### Search over biaxial strain in the (001) plane for a given strain normal to the plane in Al2In4SbAs5 (Cm)

At which biaxial strain in the (001) plane does the strain normal to the plane of Al2In4SbAs5 (Cm) reach 1.481 %, within 0.100 %? This is answered with r2SCAN calculations in VASP. The accessible settings are limited to -1.5, -0.75, +0.75 and +1.5 %, and no intermediate values can be run.

The first run, at +0.75 %, gives −0.721 %.

It is known that a crystal that is stretched in a plane usually gets thinner across it. With the current value too low, the search moves to −0.75 %, and the run returns 0.720 %.

Drawing a straight line through the last two results points to about −1.54 %. At −1.5 %, the nearest setting available, the result is 1.439 %.

The search is complete, since this value is within the tolerance.